This part records a search among 10 crystals that contain tin for a minimum optical phonon frequency of 22 cm⁻¹, within 1 cm⁻¹. Each candidate was calculated on its own with GFN1-xTB in tblite.

Each candidate's bulk modulus is known from earlier calculations and is given in the following table.

| candidate | structure | bulk modulus (GPa) |
|---|---|---|
| Si5Ge4Sn3 | P3m1 | 63.85 |
| Si3Ge2Sn | Imm2 | 74.76 |
| Si5Sn | I-4m2 | 81.03 |
| Si4GeSn | I-4m2 | 78.51 |
| Si4Ge3SnC2 | Cm | 107.21 |
| Si4Ge5Sn | R3m | 71.65 |
| Si2Ge3Sn | C222 | 73.83 |
| Si4Ge5Sn | Cm | 74.77 |
| Si3Ge2SnC2 | Cm | 112.22 |
| Ge7Sn | P-43m | 69.48 |

Earlier results show that, among crystals that contain tin, a higher bulk modulus mostly goes with a higher minimum optical phonon frequency. This guided which candidate I tried next.

I calculated Si5Sn first. The result was 67 cm⁻¹. To bring the value down, I turned to a crystal with a lower bulk modulus. That was Si5Ge4Sn3, at 63.85 GPa, which gave 22 cm⁻¹. That is the crystal I was looking for: Si5Ge4Sn3, with 22 cm⁻¹, found in two runs.